### Finding the biaxial strain in the (0001) plane at which GeBi3SbTe7 (P3m1) reaches a chosen minimum direct gap

The aim here is to find the biaxial strain in the (0001) plane at which the minimum direct gap of GeBi3SbTe7 (P3m1) reaches 0.31 eV, within 0.01 eV. This is done with calculations using LDA in CP2K. The crystal structures used here had been relaxed beforehand with a different method, rVV10. No settings other than -2.25, -1.5, -0.75 and 0 % can be used in the calculations.

A first run is made at -1.5 %, and it gives 0.38 eV. This is too high, and one run alone does not show which way to go, so a second run is made at -0.75 %. It gives 0.34 eV. Drawing a straight line through the last two results puts the target at about -0.19 %. The closest available setting is 0 %, and there the value is 0.31 eV. This is within the tolerance of the target, so the search ends here.